# ZrCoBi (half-Heusler) and share of Bi replaced by Sb: a step-by-step search for a wanted volume per atom

Suppose we want the volume per atom of ZrCoBi (half-Heusler) to be 19.304 Å³, within 0.060 Å³. At which share of Bi replaced by Sb does this happen? We find out through calculations with PBEsol, run in SIESTA. Only 0, 25, 50, 75 and 100 % are available as settings for the runs, and any answer must be chosen from among them.

We begin with a first run at 100 %, which gives 18.240 Å³. Since the first run sat at the edge of the available settings and its value was too low, all remaining candidates lie on one side. Of these, 50 % comes next, and it gives 18.784 Å³. Using a straight line through the last two points, we estimate that the target lies at about 2 %. The run at 0 %, the nearest available setting, yields 19.341 Å³. This is close enough to 19.304 Å³ to count as a match, so no further runs are needed. In total we made three runs.